Data on NaO3 (I4/mcm): share of Na replaced by Rb and the resulting mean nearest-neighbour distance

This section records a search for the share of Na replaced by Rb that brings the mean nearest-neighbour distance of NaO3 (I4/mcm) to 1.712 Å, with a tolerance of 0.006 Å. All runs use PBE in SIESTA. Calculations are available only at the following settings: 0, 25, 50, 75 and 100 %.

A first calculation at 100 % gives 1.793 Å.

With the first value too high at an end of the available range, all remaining settings lie on one side of it. Next comes 50 %, at which the result is 1.709 Å.

This is within the tolerance, and the search ends after two runs.

Between the runs, interpolation puts exactly 1.712 Å at about 51.8 %.